### A search among crystals of two elements for a chosen minimum direct gap

This search aimed to find, among 11 crystals of two elements, one whose minimum direct gap came within 0.070 eV of 1.223 eV. Each candidate was calculated in turn with LDA using CP2K 2026.2.

Values of the formation energy for all candidates came from earlier calculations and are shown below.

| candidate | formation energy (eV/atom) |
|---|---|
| Si13Sn (R3) | 0.0301 |
| SnO (wurtzite) | -0.9085 |
| Ca2Ge (antifluorite) | -0.6289 |
| Sc2Se3 (R-3m) | -1.7348 |
| Si5Sn (Cmc2_1) | 0.1929 |
| ZrO2 (P2_1/c) | -3.8388 |
| ZrS2 (CdI2 type) | -1.7700 |
| AlAs (zinc blende) | -0.5013 |
| Si5Ge7 (C2) | 0.1629 |
| Y2Se3 (R-3m) | -1.8753 |
| ZnS (R3m) | -0.9443 |

Earlier results for crystals of two elements showed that those with a higher formation energy mostly had a smaller minimum direct gap, and this guided the choice of candidates.

The calculation for Ca2Ge, the first candidate, gave 0.472 eV.

Since the result was too low, the next candidate was chosen with a lower formation energy. This was Sc2Se3 (-1.7348 eV/atom), which gave 1.664 eV.

The last two results, joined by a straight line, pointed to a formation energy of about -1.3257 eV/atom. The nearest remaining candidate, ZnS with -0.9443 eV/atom, gave 2.087 eV.

The result for ZnS moved away from the target, against the rule of thumb, which showed that the formation energy was not all that mattered. The search was continued. As the result lay above the target, SnO was taken next for its higher formation energy of -0.9085 eV/atom, and it gave 1.184 eV.

It was thus the crystal the search had aimed at, and no further candidates were examined.